### Which crystal fits? A target longitudinal speed of sound among crystals of space group Pm-3m

Which of 12 crystals of space group Pm-3m has a longitudinal speed of sound of 3.644 km/s, within 0.200 km/s? We calculate the longitudinal speed of sound for one candidate at a time. Each run uses PBEsol in VASP.

Each candidate comes with a known mean atomic mass. Here are the values.

```json
[
  {"candidate": "NbV3C4", "mean atomic mass (u)": 36.72},
  {"candidate": "Li3AuO", "mean atomic mass (u)": 46.76},
  {"candidate": "Ti4CN3", "mean atomic mass (u)": 30.69},
  {"candidate": "ZnCo3C", "mean atomic mass (u)": 50.84},
  {"candidate": "La3YS4", "mean atomic mass (u)": 79.23},
  {"candidate": "Ba3SnO", "mean atomic mass (u)": 109.34},
  {"candidate": "Hf3VC4", "mean atomic mass (u)": 79.31},
  {"candidate": "SrCa3Te4", "mean atomic mass (u)": 89.78},
  {"candidate": "Y3InP4", "mean atomic mass (u)": 63.18},
  {"candidate": "Cs3KH4", "mean atomic mass (u)": 55.23},
  {"candidate": "ZnCd3O4", "mean atomic mass (u)": 58.33},
  {"candidate": "Sc3BBi", "mean atomic mass (u)": 70.93}
]
```

We know something about crystals of space group Pm-3m from earlier results. When their mean atomic mass rises, their longitudinal speed of sound mostly falls. So a candidate with a higher mean atomic mass likely has a lower longitudinal speed of sound.

1. We begin with Li3AuO, which gives 4.024 km/s.
2. We are above the target. Next is ZnCo3C, with a higher mean atomic mass of 50.84 u. Its result is 7.022 km/s.
3. With ZnCo3C, the result moved in the wrong direction. The rule of thumb failed here. Other factors besides the mean atomic mass must matter. The search goes on. We are above the target. Next is Hf3VC4, with a higher mean atomic mass of 79.31 u. Its result is 6.690 km/s.
4. This is too high. So we pick a crystal with a higher mean atomic mass: Ba3SnO, with 109.34 u. It gives 3.678 km/s.

The value agrees with 3.644 km/s within the tolerance. So this crystal is the one we wanted.